Target: a volume per atom of 13.21 Å³ for Ti4AlInN2 (P-6m2), within 0.05 Å³. Setting varied: biaxial strain in the (11-20) plane. Method: PBEsol in VASP. Keep in mind that the calculations are available at -2.4, -1.2, 0, +1.2 and +2.4 % and at no other settings.

A first calculation at 0 % returns 13.46 Å³.
The current value is too high, and stretching a crystal usually gives it more volume. This points to −1.2 % as the next setting. The run gives 13.23 Å³.
This is acceptably close to the target of 13.21 Å³, so the search is complete.